Finding a target minimum direct gap among films with (100) faces that contain chlorine

Question: which of 11 films with (100) faces that contain chlorine has a minimum direct gap of 2.381 eV, within 0.200 eV? Method: PBEsol in VASP 6.6.1, one candidate per run. The mean nearest-neighbour distances of the candidates come from earlier calculations. They are as follows.

| candidate | crystal structure | film | mean nearest-neighbour distance (Å) |
|---|---|---|---|
| Cu2AgCl3(100) | I-4m2 | 7.5 Å | 2.277 |
| Na2MgCl4(100) | Pbam | 13.7 Å | 2.550 |
| Sb2PClO(100) | P4/nmm | 3.9 Å | 2.379 |
| K3Na2Cl5(100) | Immm | 4.2 Å | 2.774 |
| PbClF(100) | P4/nmm | 8.1 Å | 2.522 |
| Al2Ga2SbP2Cl3(100) | – | 10 Å, Sb at the surface | 2.372 |
| K2MgCl4(100) | I4/mmm | 4.9 Å | 2.617 |
| Cs2SnBrCl5(100) | I4mm | 11.1 Å | 2.715 |
| Ag5Br2Cl3(100) | Immm | 3.9 Å | 2.425 |
| Al2Ga2AsP2Cl3(100) | – | 10 Å, As at the surface | 2.359 |
| ZnCl2(100) | Pna2_1 | 12.8 Å | 2.210 |

Earlier results for films with (100) faces that contain chlorine show that a larger mean nearest-neighbour distance mostly goes with a larger minimum direct gap. This guides the choice of candidates.

1. Starting with Al2Ga2SbP2Cl3(100) gives 1.380 eV.
2. The value falls short. Moving to a larger mean nearest-neighbour distance, the next candidate is PbClF(100) (2.522 Å). It gives 3.842 eV.
3. A straight line through the last two results puts the target at a mean nearest-neighbour distance of about 2.433 Å. Of the candidates left, Ag5Br2Cl3(100) comes nearest, with 2.425 Å. It gives 2.351 eV.

This crystal is the one sought. The search ends.